Dependence of the uniaxial stress of MnCoRhGe (F-43m) on the strain along [111] under uniaxial stress and search for a target value

The strain along [111] under uniaxial stress at which the uniaxial stress of MnCoRhGe (F-43m) reaches -2.89 GPa, within 0.50 GPa, is determined from calculations with PET-OMat-S in UPET 0.3.1. The settings accessible to the calculations are restricted to -2, -1, +1 and +2 %.

The initial run is performed at -2 % and gives -5.51 GPa. It is known that more stretching needs more tensile stress. With the value so far too low, +1 % was therefore calculated next, giving 2.21 GPa. The straight line through the two latest values crosses the target at roughly -1.0 %. Accordingly, -1 % is chosen as the nearest available setting, and -2.60 GPa is obtained. The target value, -2.89 GPa, is thus reached within the tolerance, and the search was stopped.